Which of 10 crystals of space group Imma that contain oxygen has a minimum direct gap of 5.191 eV, within 0.100 eV? To answer this, the minimum direct gap is calculated for one candidate at a time with mBJ in VASP 6.6.1. The geometries come from an earlier relaxation with PBEsol.

The mean atomic mass is already known for every candidate and is listed below.

| candidate | mean atomic mass (u) |
|---|---|
| MgIn2O4 | 45.42 |
| ZnCdSnO4 | 51.50 |
| ScZnGaO4 | 34.87 |
| MgAl2O4 | 20.32 |
| MgZnSnO4 | 38.91 |
| InGaZnO4 | 44.85 |
| ZnCdSiO4 | 38.55 |
| ZnAlGaO4 | 32.30 |
| ZnCdGeO4 | 44.92 |
| MgGa2O4 | 32.54 |

Previous results show a trend within crystals of space group Imma that contain oxygen: a higher mean atomic mass mostly goes with a smaller minimum direct gap. The search uses this to choose.

The search starts with ZnCdSnO4, whose minimum direct gap is found to be 2.473 eV. Since the result falls short of the target, the next candidate is MgGa2O4, with a lower mean atomic mass of 32.54 u. Its result is 4.936 eV. The last two results, on a straight line, point to a mean atomic mass near 30.58 u. Among the candidates not yet calculated, ZnAlGaO4 (32.30 u) lies nearest and gives 5.173 eV. The result matches the target of 5.191 eV within the tolerance, so this is the crystal that was looked for.